At which biaxial strain in the (0001) plane does the volume per atom of MgSc7 (P-6m2) reach 22.0 Å³, within 0.1 Å³? LDA calculations in GPAW answer this. The entries for this crystal cover -2.4, -1.2, 0, +1.2 and +2.4 % and no other settings.

Starting at 0 %, the run gives 22.3 Å³. The current result is too high, and stretching a crystal usually gives it more volume. The search therefore moves to -1.2 %. This gives 22.0 Å³. This value is close enough to 22.0 Å³, so no further runs are needed. Total: two runs.